We search for the biaxial strain in the (11-20) plane that brings the strain normal to the plane of GaInAsN (P3m1) to 0.8 %, allowing 0.1 %, using MACE-MPA-0 in MACE. Runs are possible only at -1, -0.5, +0.5 and +1 %, so the answer is limited to these settings.

The first run, at +0.5 %, gives -0.4 %.

The current result is too low, and a crystal that is stretched in a plane usually gets thinner across it. The search accordingly continues with -0.5 % and obtains 0.4 %.

The straight line through the last two results meets the target at roughly -1.00 %. Running at the nearest setting, -1 %, gives 0.8 %.

This is within the tolerance, so the search stops here.